The question is which of 12 crystals that contain carbon has a minimum optical phonon frequency of 77.3 cm⁻¹, within 5.0 cm⁻¹. We calculate the minimum optical phonon frequency one candidate at a time with PET-MAD-S 1.6 in UPET.

The volume per atom for each candidate is already known from earlier calculations:

```
candidate   structure  volume per atom (Å³)
Si2C             Imm2                  12.8
Ba2Cu2CS        P-6m2                  20.7
Zr2Hf2AsC3       R-3m                  14.4
K6SeC           P-6m2                  34.1
Sc2CS             R3m                  20.0
TiTa2CN2        P-6m2                  10.6
ZrHf2C2N         I4mm                  12.4
Ta8CN7             Pm                  13.1
SiSn3C            R3m                  23.3
HfTi2C3          C2/m                  11.0
Zr2HfCN2         P3m1                  12.3
Sc3InC          Pm-3m                  18.7
```

For crystals that contain carbon, earlier results point to a trend: as the volume per atom goes up, the minimum optical phonon frequency mostly goes down. So a larger volume per atom suggests a lower minimum optical phonon frequency, and we pick accordingly.

The first candidate is HfTi2C3, and its minimum optical phonon frequency comes out at 126.3 cm⁻¹. That is too high, so we move to a crystal with a larger volume per atom: Zr2Hf2AsC3, at 14.4 Å³. It gives 79.5 cm⁻¹. That matches the target of 77.3 cm⁻¹, and the search ends with this crystal.